At which biaxial strain in the (0001) plane does TaMo3Se3S5 (P3m1) attain a density of 6.352 g/cm³ within 0.010 g/cm³? I address this question with PET-OMat-S+D3(BJ) in UPET. Calculations were feasible at 0, +1, +2 and +3 % and at no other setting.

A first calculation at 0 % results in 6.457 g/cm³. At this point my result was too high. It is known that stretching a crystal usually lowers its density, so the next setting I chose was +1 %, and it yielded 6.354 g/cm³. This matches the target of 6.352 g/cm³ within the tolerance, so I stopped the search after two runs.